Finding the pressure that gives IrMoO4 (Cmmm) a chosen density

Calculations with PBE in the unnamed plane-wave code are used to find the pressure at which the density of IrMoO4 (Cmmm) comes to 8.87 g/cm³, within 0.03 g/cm³. Only the settings 0, 5, 10, 15 and 20 GPa are available for runs.

A first run is made at 0 GPa. It gives 8.72 g/cm³. Here the value is too low, and pressure raises the density. This points to 5 GPa as the next setting, which yields 8.89 g/cm³. Since this falls within the tolerance, the search is complete after two runs.